The pressure at which TiCu (WC type) reaches a desired Fermi velocity

We look for the pressure that brings the Fermi velocity of TiCu (WC type) to 3.31 ×10⁵ m/s, within 0.01 ×10⁵ m/s, using SCAN calculations in GPAW. A prior relaxation with PBEsol fixes the crystal structures used here. We can compute the crystal only at 0, 2.5, 5, 7.5 and 10 GPa.

A first calculation at 2.5 GPa yields 3.17 ×10⁵ m/s. That is too low, and one run does not show which way to go, so we try 5 GPa. It gives 3.24 ×10⁵ m/s.

Drawing a straight line through the two latest points puts the target near 7.5 GPa. At 7.5 GPa, the nearest setting we can use, the value is 3.31 ×10⁵ m/s. This one is within the tolerance, and the search finishes.